# Band gap across crystals that contain sulfur

We look for a crystal among 12 crystals that contain sulfur with a band gap of 2.746 eV. A deviation of up to 0.100 eV is accepted. Each candidate is calculated separately with the unnamed code at the HISS level. The crystal structures were relaxed beforehand with HSE06.

The mean atomic mass is already known for every candidate. It is listed below.

| candidate | structure | mean atomic mass (u) |
|---|---|---|
| Bi2SO2 | Pnnm | 96.4 |
| GaAg2BS4 | I-4 | 53.1 |
| Mg2CdSeS2 | Cmc2_1 | 50.7 |
| SnPb6S7 | R-3m | 113.3 |
| AgGaS2 | P3m1 | 60.4 |
| CdHg2Se2S | Cmc2_1 | 117.3 |
| InAg2BS4 | I-4 | 58.7 |
| Sc2TeS2 | Immm | 56.3 |
| MgGeS3 | R-3 | 38.6 |
| BaTiS4 | C2/c | 52.2 |
| Ag3AsS4 | Pmn2_1 | 65.8 |
| AlAgHg2S4 | I-42m | 83.0 |

Earlier results for crystals that contain sulfur show a trend. Those with a higher mean atomic mass mostly have a smaller band gap. We use this to guide the choice.

For Bi2SO2, the first candidate, we get 1.987 eV.

Since the value is too low, we look for a lower mean atomic mass. Ag3AsS4 has 65.8 u. It gives 2.169 eV.

The value falls short. Mg2CdSeS2 has a lower mean atomic mass, namely 50.7 u. We calculate it and get 3.869 eV.

Drawing a straight line through the last two results gives a mean atomic mass of about 60.7 u. We pick AgGaS2, whose mean atomic mass of 60.4 u is closest. It gives 2.208 eV.

The last two results suggest, by a straight line, a mean atomic mass of about 57.3 u. Among those left, Sc2TeS2 is nearest with 56.3 u. It yields 2.008 eV.

Against expectation, Sc2TeS2 lands further from the target. Other factors besides the mean atomic mass play a role. Since the value is too low, we look for a lower mean atomic mass. BaTiS4 has 52.2 u. It gives 2.687 eV.

This is the crystal the search was after. It took six runs to find it.